My question here is which of 11 crystals that contain cadmium reaches a maximum atomic spin moment of 6.67 μB, with a tolerance of 0.20 μB. I answered it by calculating candidates one after another with PBE+U in VASP 6.6.1.

Earlier calculations provide the volume per atom of every candidate, and I collect them here.

```
candidate    structure  volume per atom (Å³)
Cr4Cd3O6F6       I-43m                 18.29
MnCrCd2O5         Ima2                 12.85
Cr2CdFeO6       Pmc2_1                 10.57
CdNi2GeO5       P4/nmm                 12.10
LaCr3CdO7         Cmm2                 14.20
EuCdAu            Pnma                 26.31
EuIn2Cd2Cu4   P6_3/mmc                 20.89
Ta2MnCdO7         Ima2                 13.03
MnCdS2              Cm                 24.62
GaCd2NiO5         Ima2                 12.22
Cs4CdFe3F12       R-3m                 18.28
```

To choose among the candidates, I rely on a trend seen in earlier results for crystals that contain cadmium: where the volume per atom is larger, the maximum atomic spin moment is mostly larger as well. I began with CdNi2GeO5, for which the maximum atomic spin moment comes out as 1.79 μB. The result is below the target. Moving to a larger volume per atom, I took EuCdAu, at 26.31 Å³, which gives 6.75 μB. This crystal is the one sought, and two runs were enough to find it.